**Locating a wanted ionisation energy among films that contain lithium**

For 12 films that contain lithium I look for an ionisation energy of 4.46 eV, allowing 0.10 eV. The ionisation energy is calculated in SIESTA 5.4.2 with LDA, one candidate after another. The structures used here had been relaxed beforehand with PBE, not with the method of the calculations themselves. Earlier calculations give the following values of band gap for the candidates.

```
candidate         crystal structure                    film  band gap (eV)
Li2Zn2AsP(11-20)                R3m                   6.2 Å            0.8
Li2AlGaO4(010)                 C2/m                   4.3 Å            1.9
Li3PS4(100)                   I-42m                  11.2 Å            2.1
LiNbS3(11-20)                   R3c                  12.6 Å            0.9
Li2InCuP2(001)                    –  7 Å, Li at the surface            0.6
LiNbO3(11-20)                   R3c                  10.4 Å            3.0
Li2NbBiO6(11-20)                R-3                  10.5 Å            0.7
Li2IrReO6(11-20)                R-3                   5.1 Å            0.3
Li2TaNbO6(010)                 Amm2                   6.6 Å            3.7
LiTaO3(11-20)                   R3c                   5.2 Å            3.7
Na2LiGaAs2(110)                Cmce                   9.2 Å            0.6
Li3PSe2S2(100)              P-42_1m                   9.2 Å            2.1
```

Earlier results for films that contain lithium show that those with a larger band gap mostly have a higher ionisation energy, and I use this to guide the choice.

1. A first calculation, for LiTaO3(11-20), gives an ionisation energy of 6.50 eV.
2. To bring the value down I take Li2AlGaO4(010), whose band gap of 1.9 eV is smaller. It yields 5.64 eV.
3. The value exceeds the target. Next comes Li2Zn2AsP(11-20), with a smaller band gap of 0.8 eV, and it gives 4.40 eV.

This crystal meets the target of 4.46 eV, so the search ends here.